Which of 14 crystals of space group P-3m1 has a formation energy of -0.469 eV/atom, to within 0.030 eV/atom? The formation energy is obtained candidate by candidate from AM05 calculations in VASP 6.6.1. The following table gives the known mean atomic mass of every candidate.

```
candidate,mean atomic mass (u)
HfW2C3,97.03
SrCd2P2,74.88
Ti2TaC3,52.12
Zr2HfC3,66.16
Sc3C2Cl,32.39
TaNb2C3,67.13
HfV2C3,52.73
Hf2TaC3,95.66
In4CoCu7,80.25
Sc3Ge2Cl,52.60
Mg3As2,44.55
Mg3Bi2,98.17
SrCd2Sb2,111.19
HfMo2C3,67.74
```

Among crystals of space group P-3m1, a higher mean atomic mass has in earlier results mostly gone together with a higher formation energy, and the selection follows this relation.

The initial calculation, for Hf2TaC3, yields -0.918 eV/atom. A result below the target calls for a crystal with a higher mean atomic mass. The next candidate, SrCd2Sb2 (111.19 u), gives -0.488 eV/atom. The result matches the target of -0.469 eV/atom within the tolerance, so this is the crystal that was looked for.